### Matching a target lattice parameter a in Mg3ZnO4 (Pmmm) by varying the share of Mg replaced by Cd

For Mg3ZnO4 (Pmmm), a lattice parameter a of 3.07 Å is wanted, within 0.01 Å. The share of Mg replaced by Cd that gives it is found from r2SCAN calculations in VASP 6.6.1. Calculations can be carried out at 0, 33.3, 66.7 and 100 %, and at no other settings.

The first run is made at 66.7 %. It gives 3.21 Å. This is too high. From one run, the direction is not known. So a second run is made at 0 %. It gives 2.98 Å. The last two runs are joined by a straight line. It meets the target at about 26 %. At 33.3 %, the nearest setting, 3.07 Å is found. The target of 3.07 Å is therefore reached within the tolerance. The search stops here.

All runs described above are listed below in the order in which they were made.

```
share replaced (%)  a (Å)
66.7                 3.21
0                    2.98
33.3                 3.07
```